# Selecting from crystals of space group R3m by their elastic constants C13

Calculations with PET-OMat-S, carried out in UPET for one candidate after another, are used to find which of 12 crystals of space group R3m has an elastic constant C13 of 55.2 GPa within 5.0 GPa. Values of the mean nearest-neighbour distance, known from earlier calculations, are available for all candidates and are gathered below.

```
candidate   mean nearest-neighbour distance (Å)
HfTi4CN4                                  2.157
ZrMoSiC                                   2.304
AlIn4Sb5                                  2.816
MgRhAs2                                   2.423
HfVSiC                                    2.250
Ga3In4Sb7                                 2.765
MnCd4Te4Se                                2.774
AgAu4PdSn2                                2.862
NbGe2B                                    2.386
Ge2SnN4                                   2.002
Cd5Se4S                                   2.650
GeSn4Te4S                                 2.972
```

Earlier results for crystals of space group R3m show that those with a larger mean nearest-neighbour distance mostly have a lower elastic constant C13. This trend guides the choice of candidates.

A first calculation, for Ge2SnN4, yields an elastic constant C13 of 75.4 GPa. Being too high, the value points to a larger mean nearest-neighbour distance. Accordingly, HfTi4CN4 (2.157 Å) is calculated next, giving 157.0 GPa. With HfTi4CN4, the result departs from the target rather than approaching it. This shows that the mean nearest-neighbour distance is not all that matters, and the search continues. Since the value exceeds the target, the search moves to AlIn4Sb5, whose mean nearest-neighbour distance of 2.816 Å is larger. Its result is 23.7 GPa. A straight line through the last two results puts the target at a mean nearest-neighbour distance of about 2.660 Å. Of the crystals left, Cd5Se4S comes nearest, at 2.650 Å, and gives 30.8 GPa. Below the target as it is, this result calls for a crystal with a smaller mean nearest-neighbour distance. The choice falls on MgRhAs2, with 2.423 Å, which gives 50.5 GPa. Here the target of 55.2 GPa is met, and the crystal in question has been found after five runs.